A search of sulfur-doped crystals for a given change in volume per atom

The target is a change in volume per atom of 7.04 %, within 0.20 %. The candidates are 8 sulfur-doped crystals. They are calculated one after the other with MACE-MPA-0 in MACE.

Earlier calculations give the distance to the site's neighbours for each candidate. The values are listed below.

```
candidate,crystal structure,defect,mean distance to neighbours (Å)
B3PN2,P3m1,"S-doped, cell of 24 atoms",1.895
Si2N2O,Cmc2_1,"S-doped, cell of 30 atoms",2.155
RhB,NiAs type,"S-doped, cell of 32 atoms",2.301
AlInSbAs,R3m,"S-doped, cell of 28 atoms",2.633
Ge3N4,P31c,"S-doped, cell of 28 atoms",2.273
Sc2GaIn2N5,R3m,"S-doped, cell of 40 atoms",2.475
Al3GaIn2N6,P3m1,"S-doped, cell of 36 atoms",2.324
Y2PCl3,P4/mmm,"S-doped, cell of 24 atoms",2.836
```

Earlier results for sulfur-doped crystals show that a larger distance to the site's neighbours mostly goes with a smaller change in volume per atom. This guides the choice among these candidates.

The first candidate is S-doped Y2PCl3. Its change in volume per atom comes out at -1.24 %. Since the result is too low, the next choice is S-doped Si2N2O, with a smaller distance to the site's neighbours of 2.155 Å. The calculation gives 2.91 %. This is too low. The next candidate should have a smaller distance to the site's neighbours. S-doped B3PN2, at 1.895 Å, gives 7.01 %. Its result meets the target of 7.04 %. This crystal is the answer.